Searching among crystals of three elements for a particular effective hole mass

Using LDA in the unnamed code, I searched 9 crystals of three elements for an effective hole mass of 0.665 mₑ, within 0.030 mₑ, one calculation at a time.

Here is the band gap of each candidate, as found in earlier calculations.

| candidate | band gap (eV) |
|---|---|
| Ga2AsP (R3m) | 1.03 |
| CsCaH3 (cubic perovskite) | 2.67 |
| YAl2N3 (P-3m1) | 0.43 |
| Mg6As3P (R-3m) | 0.66 |
| TeSO6 (R-3) | 1.56 |
| ScAlO3 (P6_3/mmc) | 4.03 |
| La2I3Br3 (Amm2) | 1.66 |
| BiPS4 (I-4) | 0.80 |
| InBN2 (P3m1) | 0.42 |

To pick the next candidate, I leaned on a pattern seen in earlier results for crystals of three elements: where the band gap is larger, the effective hole mass is mostly larger as well.

First up is Mg6As3P, with an effective hole mass of 0.473 mₑ. Since the value is too low, I chose BiPS4, with a band gap of 0.80 eV, which is larger. The result is 0.602 mₑ. That is too low, so next comes a crystal with a larger band gap: Ga2AsP, with 1.03 eV. It gives 0.146 mₑ. The result for Ga2AsP moved away from the target, against the rule of thumb, so the band gap is not all that counts. I carried on with the search. Falling short of the target, I turned to a crystal with a larger band gap, La2I3Br3 at 1.66 eV. It gives 0.670 mₑ. That meets the target of 0.665 mₑ, so this crystal is the one.